**The ionisation energy as a criterion for choosing among films that contain oxygen**

There are 13 films that contain oxygen to choose from. We look for one with an ionisation energy of 6.0 eV, within 0.1 eV, calculating one candidate at a time with PBE0 in the unnamed plane-wave code. The structures used here come from an earlier relaxation with PBE.

Earlier calculations give the band gap of every candidate. These values are collected in the following table.

| candidate | crystal structure | film | band gap (eV) |
|---|---|---|---|
| MgAlInO4(11-20) | R3m | 5.0 Å | 3.8 |
| FeSiO3(001) | C2/c | 5.0 Å | 2.6 |
| ScAl2InO6(010) | P2_1/c | 10.3 Å | 4.0 |
| ScPO4(100) | I-4 | 8.6 Å | 5.0 |
| SrCaTi2O6(100) | I-42m | 10.9 Å | 4.9 |
| MgGeO3(001) | C2/m | 22.9 Å | 3.8 |
| MgCoO2(100) | Pmn2_1 | 6.6 Å | 3.7 |
| ZrTi3O8(010) | Cmmm | 10.0 Å | 3.8 |
| Sr2TiSnO6(100) | I4/m | 5.6 Å | 5.2 |
| ZnCd3O4(010) | C2/m | 4.9 Å | 1.7 |
| Mg2CdO3(10-10) | P-3m1 | 10.8 Å | 1.4 |
| MgTiO3(11-20) | R-3 | 10.2 Å | 5.3 |
| V2Cd2O7(110) | C2/m | 11.1 Å | 4.9 |

Earlier work on films that contain oxygen shows a common tendency. Those with the larger band gap mostly also have the higher ionisation energy. The next candidate is chosen with this in mind. Starting with ScPO4(100), we obtain 8.3 eV. This is too high, so a crystal with a smaller band gap comes next. It is ZnCd3O4(010), with a band gap of 1.7 eV, and it gives 5.8 eV. The value lies below the target. A larger band gap is called for, and MgCoO2(100), at 3.7 eV, gives 6.0 eV. This lies within the tolerance. This crystal is the one that was sought.